Using WC in SIESTA, we calculate the effective electron mass of 10 crystals that contain cadmium one by one until a value of 0.40 mₑ, within 0.01 mₑ, is found. Prior to these calculations, the structures were relaxed with r2SCAN.

The table below lists the band gap of the candidates, as obtained in earlier calculations.

| candidate | structure | band gap (eV) |
|---|---|---|
| Cd6TeS5 | C2 | 0.84 |
| Zn2Cd2TeSe2S | Pmm2 | 0.65 |
| MgZn2CdS4 | Amm2 | 1.93 |
| Cd4TeSe2S | Pmm2 | 0.35 |
| ZnCdSiGeO6 | R3 | 2.42 |
| Cd5Te3Se2 | Cm | 0.46 |
| MgCdSn2O6 | R3 | 1.67 |
| CdSnO3 | R-3 | 0.99 |
| Al4CdO7 | C2/c | 3.09 |
| MgZn2CdSi2O8 | C2 | 2.61 |

In crystals that contain cadmium, as earlier results show, those with a larger band gap mostly also have a larger effective electron mass. The search is directed accordingly. We start with Cd5Te3Se2, which gives 0.05 mₑ. This is too low, so a crystal with a larger band gap comes next: Al4CdO7, whose band gap is 3.09 eV. It gives 0.40 mₑ. With this result, the crystal sought has been found, after two runs in total.